This section determines which pressure brings the lattice parameter c of Si3Ge2Sn3C4 (P3m1) to 20.3125 Å within 0.0500 Å, using PBE in VASP 6.6.1. Calculations are available only at 0, 5, 10 and 20 GPa.

The initial run is made at 0 GPa and gives 20.6678 Å. It is known that pressure usually shortens the lattice parameters. Given a result that is too high, the search continued with 10 GPa, which gave 20.0387 Å.

A linear estimate from the last two runs places the target near 5.6 GPa. The closest setting that can be used is 5 GPa, and it yields 20.3244 Å. This lies within the tolerance, and the search ends after three runs.

The following table summarises every run discussed above, listed in the order of execution.

```
pressure (GPa)    c (Å)
0               20.6678
10              20.0387
5               20.3244
```